We ask at which biaxial strain in the (001) plane the density of Si2N2O (Cmc2_1) reaches 2.913 g/cm³, within 0.008 g/cm³, and answer this with PBE calculations in SIESTA. Runs are available at -3, -2, -1 and 0 % and at no other settings.

A first run at 0 % returns 2.751 g/cm³. The value so far is too low. Since stretching a crystal usually lowers its density, the next run moved to −2 %, which gave 2.860 g/cm³. Following a straight line through the two most recent runs, we expect the target around −3.0 %. At −3 %, the nearest available setting, we obtain 2.916 g/cm³. That result lies within the tolerance, and no further runs were needed. The search took three runs in total.